**CsO (Immm): solving for the share of Cs replaced by Rb at a given lattice parameter b**

The task is to find the share of Cs replaced by Rb that puts the lattice parameter b of CsO (Immm) at 6.21 Å, with a tolerance of 0.02 Å. We calculate with PBEsol, using VASP 6.6.1. The available settings are 0, 25, 50, 75 and 100 %. There are no runs at any other setting.

Starting point: 25 %, which gives 6.28 Å. Too high, and one run alone gives no direction. At 0 % the result is 6.36 Å. On a straight line through the last two results, the target sits at about 47 %. At 50 %, the nearest setting, we get 6.20 Å. That is close enough to 6.21 Å, within the tolerance, so the search ends after three runs.